### Setting the thickness of a film with (100) faces to hit a target electron affinity for GeO2 (rutile)

The question was which thickness of a film with (100) faces brings the electron affinity of GeO2 (rutile) to 6.34 eV, give or take 0.02 eV. I answered it with PBEsol runs in GPAW. We can only run it at 4.4, 8.9, 13.3 and 17.7 Å.

I started at 8.9 Å. That gave 6.20 eV. That is too low. One run doesn't tell which way to go, so I ran a second one at 17.7 Å. It gave 6.44 eV. The target sits between what 8.9 Å and 17.7 Å gave. A run at 13.3 Å, between them, gave 6.35 eV. So 13.3 Å does it, with 6.35 eV. In total I needed three runs.